## Magnetocrystalline anisotropy energy of CoPt3 (Cu3Au type) as a function of strain along [001] under uniaxial stress

Calculations with PBEsol in VASP 6.6.1 were used to find the strain along [001] under uniaxial stress that brings the magnetocrystalline anisotropy energy of CoPt3 (Cu3Au type) to 0.055 meV/atom within 0.006 meV/atom. Within this data set, the setting takes the values -1, -0.5, 0, +0.5 and +1 % only.

The first run, at 0 %, gives 0.000 meV/atom. The value is too low. To determine the direction of change, a second run at -0.5 % was made, which gives -0.029 meV/atom. Drawing a straight line through the last two points places the target at about +0.95 %. The run at +1 %, the nearest available setting, gives 0.052 meV/atom. This value lies within the tolerance of the target, and the search stops here.